# Screening of crystals that contain nitrogen by elastic constant C11

Candidates: 12 crystals that contain nitrogen. Wanted: an elastic constant C11 of 430.0 GPa, tolerance 10.0 GPa. The elastic constant C11 is computed candidate by candidate with PET-OMat-S in UPET.

Earlier calculations give the formation energy for every candidate. These values are listed here.

| candidate | formation energy (eV/atom) |
|---|---|
| YIn4N5 (I4/mmm) | -0.15 |
| KCuWN2 (P-4m2) | 0.13 |
| TaN (WC type) | -1.20 |
| Al4PN3 (P-43m) | -0.97 |
| HfNbN2 (P4/mmm) | -1.37 |
| Ti2Nb2VN5 (I4mm) | -1.27 |
| ZrHfVN3 (P3m1) | -1.52 |
| V2CrWN2 (P4mm) | -0.67 |
| ZnSnN2 (P3m1) | 0.08 |
| Ti2TaWN2 (P4mm) | -0.56 |
| Sc3Al2InN6 (P31m) | -1.30 |
| Al2In2AsN5 (R3m) | -0.24 |

Guide for this search: among crystals that contain nitrogen, those with a higher formation energy mostly have a lower elastic constant C11. This comes from earlier results.

Al2In2AsN5 is calculated first. It gives 202.8 GPa. Too low. So the next pick has a lower formation energy. TaN, with -1.20 eV/atom, gives 644.1 GPa. Drawing a straight line through the last two results gives a formation energy of about -0.73 eV/atom. V2CrWN2, at -0.67 eV/atom, is the nearest candidate left. Its result is 436.4 GPa. This crystal fits. The search is complete after three runs.